Target: a minimum direct gap of 7.004 eV for CaF2 (fluorite), give or take 0.009 eV. The setting to find is the thickness of a film with (111) faces. Calculations are done with PBE in FLEUR. Before these calculations, the structures had been relaxed with PBEsol. The available settings are 6.3, 9.4, 12.5 and 15.7 Å. There are no runs at any other setting.

First run, at 6.3 Å: 6.896 eV.

Too low at an extreme setting means the search can only move one way. The next run uses 9.4 Å and returns 7.000 eV. That is close enough to 7.004 eV, within the tolerance, so the search ends after two runs.